The aim is to find which of 12 crystals of space group P2/m has a shear modulus of 34.3 GPa, within 4.0 GPa. The shear modulus is calculated for one candidate at a time, with SevenNet-0 in SevenNet 0.13.0. Earlier calculations provide the mean nearest-neighbour distance of the candidates. The following table summarises them.

<table>
<tr><th>candidate</th><th>mean nearest-neighbour distance (Å)</th></tr>
<tr><td>Ca4Li7Al</td><td>3.0774</td></tr>
<tr><td>Al3Cu5</td><td>2.5659</td></tr>
<tr><td>WGe2SnO8</td><td>1.9506</td></tr>
<tr><td>ScAl2InN4</td><td>2.1295</td></tr>
<tr><td>Sc2AlGaN4</td><td>2.1155</td></tr>
<tr><td>Cu3Ag3Au2Sn4</td><td>2.7610</td></tr>
<tr><td>Ca3Cu2HgO6</td><td>2.0798</td></tr>
<tr><td>Ni3Cu5</td><td>2.5006</td></tr>
<tr><td>HfNb2VN4</td><td>2.1661</td></tr>
<tr><td>NbV3O8</td><td>1.9298</td></tr>
<tr><td>MgPbB4C4</td><td>1.7733</td></tr>
<tr><td>LaScO3</td><td>2.1938</td></tr>
</table>

Earlier results for crystals of space group P2/m point to a relation between mean nearest-neighbour distance and shear modulus. A larger mean nearest-neighbour distance mostly comes with a lower shear modulus. The search is guided by this relation.

The first candidate, Ca4Li7Al, gives 9.0 GPa. Being below the target, this calls for a candidate with a smaller mean nearest-neighbour distance. Cu3Ag3Au2Sn4, at 2.7610 Å, gives 8.4 GPa. The result for Cu3Ag3Au2Sn4 moved away from the target, against the rule of thumb. The mean nearest-neighbour distance is therefore not all that counts. Since the result is too low, Al3Cu5 is chosen next for its smaller mean nearest-neighbour distance of 2.5659 Å. It yields 33.6 GPa. The result meets the target of 34.3 GPa within the tolerance. This crystal is the one sought, and the search ends after three runs.